The task: find one of 11 crystals that contain bismuth whose band gap is 1.0 eV, within 0.1 eV. We calculate candidates one by one with HSE06 in VASP. The table below shows the volume per atom for each candidate, taken from earlier calculations.

```
candidate           volume per atom (Å³)
Ba2TaBiO6 (C2/m)                  15.679
In4GeBi2Te (I-42m)                35.657
SrBiO3 (C2/m)                     15.540
Ca2Pb2BiSbS (I4mm)                32.335
GaBiTeO6 (P312)                   12.822
Ge2Bi2O7 (Fd-3m)                  11.843
Ca8Bi3PO2 (Amm2)                  25.581
Li3BiO4 (I-42m)                   11.942
CuBiO2 (R-3m)                     17.194
InCdBiTe (R3m)                    36.989
BaSrBi2O6 (Cm)                    15.991
```

Among crystals that contain bismuth, a larger volume per atom mostly goes with a smaller band gap, as earlier results show. This guides our next pick.

First we calculate Ba2TaBiO6. We get 3.5 eV. We need a lower value, so we move to a larger volume per atom. Ca2Pb2BiSbS has 32.335 Å³ and gives 1.0 eV. The answer is Ca2Pb2BiSbS. It gives 1.0 eV, after two runs in total.